The task is to find, among 15 crystals that contain scandium, a crystal whose density is 5.91 g/cm³, to within 0.30 g/cm³. Each candidate is calculated in turn with PBE in GPAW. The table below gives the known mean atomic mass of each candidate.

```
candidate	structure	mean atomic mass (u)
ScAlP2	R3m	33
ScAlGa2S6	R3	40
ScHf3	P6_3/mmc	145
ScAl2BN4	Pm	21
ScVGe4	F222	64
ScBP2	C2/m	29
YScInN3	I4mm	48
Sc2BeP2Se	P-6m2	40
ScInGeTe4	Cmme	106
ScPt3	Cu3Au type	158
ScAgO2	R-3m	46
Ba6NaSc	P-6m2	111
Sc3NbN4	Pm-3m	35
YScO3	P6_3/mmc	36
KScCd2F8	Cm	38
```

For crystals that contain scandium, a higher mean atomic mass has mostly gone together with a higher density in earlier results. We use this to decide which candidate to try.

For the first candidate, ScBP2, the density is 3.31 g/cm³. Below the target: a higher mean atomic mass is needed, and ScVGe4, at 64 u, gives 6.47 g/cm³. A straight line through the last two results puts the target at a mean atomic mass of about 58 u. Of the remaining candidates, YScInN3 comes nearest, with 48 u, and gives 6.13 g/cm³. With this result the search ends: this crystal is the one that was looked for.